Among 11 crystals of space group C2/m that contain oxygen, I look for one with a maximum zone-centre phonon frequency without LO shift of 864.05 cm⁻¹, allowing 8.00 cm⁻¹ either way. Each candidate is calculated separately with SevenNet-0+D3(BJ) in SevenNet 0.13.0.

For each candidate, the mean nearest-neighbour distance is known from earlier calculations and is given here.

```
candidate,mean nearest-neighbour distance (Å)
La2ScAlO6,2.03
LuAl2GaO6,1.85
HfSiGe2O8,1.86
BaZr2O5,2.12
ScGaCu2O4,1.89
ScAlCu2O4,1.88
ScInCu2O4,1.92
WSiGe2O8,1.86
LiLa4GaO8,2.13
AlInSi2O7,1.70
ScAlGa2O6,1.86
```

Within crystals of space group C2/m that contain oxygen, the earlier data show that a larger mean nearest-neighbour distance usually means a lower maximum zone-centre phonon frequency without LO shift. This guides which crystal I look at next. I begin the search with ScAlGa2O6 and obtain a maximum zone-centre phonon frequency without LO shift of 719.91 cm⁻¹. To bring the value up, I go to a crystal with a smaller mean nearest-neighbour distance: AlInSi2O7 (1.70 Å). It gives 1105.95 cm⁻¹. The linear estimate from the last two results is a mean nearest-neighbour distance of about 1.80 Å. Among the remaining crystals, LuAl2GaO6 with 1.85 Å is nearest, and its result is 862.58 cm⁻¹. With this crystal I have found the one with 864.05 cm⁻¹, after three runs in all.